### Finding the biaxial strain in the (001) plane that gives GaAs (zinc blende) a chosen maximum zone-centre phonon frequency without LO shift

The question is which biaxial strain in the (001) plane gives GaAs (zinc blende) a maximum zone-centre phonon frequency without LO shift of 242.6 cm⁻¹, with a tolerance of 0.8 cm⁻¹. Runs with optB88-vdW in VASP settle it. The calculations cover only the settings -1.5, 0, +1.5 and +3 %.

We begin at 0 % and obtain 252.3 cm⁻¹. The result lies above the target. Since a single run does not show the direction, we try +3 % next and obtain 242.3 cm⁻¹.

With this value inside the tolerance, the search stops. It takes two runs in all. An interpolation between the runs puts the exact value of 242.6 cm⁻¹ near +2.91 %.